At which biaxial strain in the (001) plane does the density of Cd3SnTe2Se2 (P4mm) equal 6.589 g/cm³, within 0.010 g/cm³? Calculations with rev-vdW-DF2 in VASP 6.6.1 settle it. Settings are fixed in advance. They are 0, +1, +2 and +3 %, and runs are possible at these only.

A first calculation at 0 % gives 6.774 g/cm³.

So far the result is too high. Since stretching a crystal usually lowers its density, the search moves to +2 %. That run gives 6.582 g/cm³. The target is met at +2 %, with 6.582 g/cm³. In all, two runs were made.